# Finding the right pressure for a chosen volume per atom in Ga2SbCl (P-6m2)

The goal is a volume per atom of 27.512 Å³ for Ga2SbCl (P-6m2), give or take 0.200 Å³. The question is what pressure gets there. We use rev-vdW-DF2 calculations in VASP to find out. Runs were possible at a fixed set of settings only. These were 0, 0.5, 1 and 2 GPa.

A first calculation at 0 GPa gives 28.428 Å³. The current value is too high. Here the physics helps, since pressure lowers the volume per atom. The next setting is therefore 0.5 GPa. It gives 27.470 Å³.

That meets the target of 27.512 Å³, so the search is over. Exactly 27.512 Å³ would lie near 0.478 GPa, if we interpolate between the runs.